### Which of the films that contain sulfur meets the electron affinity requirement

This memo describes a search among 9 films that contain sulfur for a crystal whose electron affinity is 3.767 eV, within 0.050 eV. Each candidate is calculated in turn with PBE0@PBE in GPAW 26.7.0. The crystal structures had been relaxed with PBE before these calculations were run.

The table below lists the band gap of every candidate, taken from earlier calculations.

```json
[
  {"candidate": "Pb5SeS4(010)", "crystal structure": "C2/m", "film": "4.3 Å", "band gap (eV)": 3.11},
  {"candidate": "Ge5Te3SeS(010)", "crystal structure": "Cm", "film": "6.2 Å", "band gap (eV)": 1.74},
  {"candidate": "Ge4Se5S3(100)", "crystal structure": "C2", "film": "5.1 Å", "band gap (eV)": 2.99},
  {"candidate": "Mg3TeSeS(11-20)", "crystal structure": "P3m1", "film": "8.6 Å", "band gap (eV)": 3.77},
  {"candidate": "CdPbSeS(11-20)", "crystal structure": "R3m", "film": "6.3 Å", "band gap (eV)": 3.06},
  {"candidate": "NaYS2(11-20)", "crystal structure": "R-3m", "film": "8.0 Å", "band gap (eV)": 4.35},
  {"candidate": "Zn2SeS(010)", "crystal structure": "Pmc2_1", "film": "13.7 Å", "band gap (eV)": 3.38},
  {"candidate": "NaBiSeS(100)", "crystal structure": "Pmn2_1", "film": "4.2 Å", "band gap (eV)": 2.74},
  {"candidate": "HfSnS4(110)", "crystal structure": "I4_1/a", "film": "6.6 Å", "band gap (eV)": 1.48}
]
```

The selection is guided by a trend seen in earlier results for films that contain sulfur: a larger band gap mostly comes with a smaller electron affinity. The first candidate is Mg3TeSeS(11-20), and its electron affinity comes out at 2.843 eV. That is too low. A candidate with a smaller band gap is needed, so Ge4Se5S3(100) (2.99 eV) comes next and gives 3.799 eV. This is the crystal the search was looking for.